**The strain along [100] under uniaxial stress at which MnCrO4 (Cmmm) attains a prescribed volume per atom**

The target is a volume per atom of 9.050 Å³ for MnCrO4 (Cmmm), with a tolerance of 0.007 Å³. The strain along [100] under uniaxial stress is varied between runs, each calculated with PBEsol in the unnamed code. At settings other than -2.25, -1.5, -0.75 and 0 %, no runs could be done.

A first run is made at 0 %. It gives 9.139 Å³. The current result is too high, and stretching a crystal usually gives it more volume. This fixes the side on which the next setting is chosen. At -0.75 % the calculation gives 9.092 Å³. A linear estimate from the last two results places the target near -1.42 %. The run is made at -1.5 %, the closest available setting, and yields 9.046 Å³. The result therefore agrees with the target of 9.050 Å³ within the tolerance, and no further run is needed.